For TaS2 (R3m), we look for the biaxial strain in the (0001) plane that gives a mean nearest-neighbour distance of 2.462 Å, to within 0.002 Å. Each run is an r2SCAN+rVV10 calculation in VASP. The choice is restricted to -2, -1, 0, +1 and +2 %, since these are the only settings at which a run can be made.

At −2 %, the starting point, the result is 2.454 Å.
So far the value is too low. Physics gives a clear hint here: stretching a crystal usually moves its atoms apart. Following that hint, we move to 0 % and obtain 2.470 Å.
A straight line through the last two runs reaches the target at about −1.0 %. The nearest setting available is −1 %, which gives 2.462 Å.
This result lies within the tolerance, which completes the search.